Sought is the crystal among 9 crystals that contain zinc with a transverse speed of sound of 4.45 km/s, within 0.05 km/s. The transverse speed of sound is calculated one candidate at a time with r2SCAN in the unnamed code. For each candidate, the volume per atom from previous calculations is shown in the table below.

| candidate | structure | volume per atom (Å³) |
|---|---|---|
| ZnS | rock salt | 16.213 |
| ZnCd5O6 | P31m | 15.424 |
| ZnCuAgSnS4 | I-4 | 21.308 |
| Cu2ZnSnS4 | I-42m | 19.812 |
| Zn2GaPN4 | I-4 | 10.595 |
| Zn2CdO3 | Cmc2_1 | 13.099 |
| ZnCdO2 | Cm | 13.838 |
| ZnAg2SnS4 | I-42m | 22.918 |
| ZnO | wurtzite | 11.809 |

Among crystals that contain zinc, a larger volume per atom has mostly been found together with a lower transverse speed of sound in earlier calculations, and the search is guided accordingly.

For ZnCuAgSnS4, the first candidate, the transverse speed of sound comes out as 2.25 km/s. Too low. A smaller volume per atom is chosen next, that of Zn2GaPN4 (10.595 Å³), which yields 4.42 km/s. This crystal is therefore the one that was sought, and the search ends.